Calculations with r2SCAN in the unnamed plane-wave code are used to identify the biaxial strain in the (001) plane that brings the density of Co2Pd3Si10 (I4/mmm) to 5.493 g/cm³, within 0.005 g/cm³. For this purpose, computations are limited to the values -1.6, -0.8, 0, +0.8 and +1.6 %.

At +1.6 %, the first run produces a value of 5.485 g/cm³.

The result so far is too low. The relation that stretching a crystal usually lowers its density determines the side on which the search continues, and the calculation at +0.8 % yields 5.508 g/cm³. The settings +0.8 % and +1.6 % are adjacent among those available, and the target of 5.493 g/cm³ lies between their results, yet neither result falls within the tolerance. The closer of the two is +1.6 %, with 5.485 g/cm³. Linear interpolation between the two results places the target at about +1.32 %.